The question is which of 11 crystals of space group I4/mmm has a maximum zone-centre phonon frequency without LO shift of 1878 cm⁻¹, within 20 cm⁻¹. We calculate the maximum zone-centre phonon frequency without LO shift with PBEsol in the unnamed plane-wave code, one candidate at a time.

For each candidate, the mean nearest-neighbour distance is known from previous calculations, as listed below.

| candidate | mean nearest-neighbour distance (Å) |
|---|---|
| Ti6Ta | 2.787 |
| Ti2Ta3 | 2.801 |
| HfCu2Si2 | 2.402 |
| YAg2P2 | 2.591 |
| CaC2 | 1.686 |
| Ge2SnTe3 | 2.945 |
| TaAl2Ru | 2.742 |
| HfTa3C4 | 2.233 |
| Cd4Ni | 2.610 |
| Al4Co2AgRu | 2.477 |
| ZrV2C3 | 2.049 |

A useful guide comes from earlier results for crystals of space group I4/mmm: where the mean nearest-neighbour distance is larger, the maximum zone-centre phonon frequency without LO shift is mostly lower.

The first candidate is Ge2SnTe3, and its maximum zone-centre phonon frequency without LO shift comes out as 117 cm⁻¹.

Too low. We therefore moved to a smaller mean nearest-neighbour distance and took ZrV2C3, with 2.049 Å. It yields 719 cm⁻¹.

The result is below the target, which points to a crystal with a smaller mean nearest-neighbour distance. Next is CaC2 (1.686 Å), giving 1865 cm⁻¹.

With this value inside the tolerance, the search is complete and this crystal is the answer.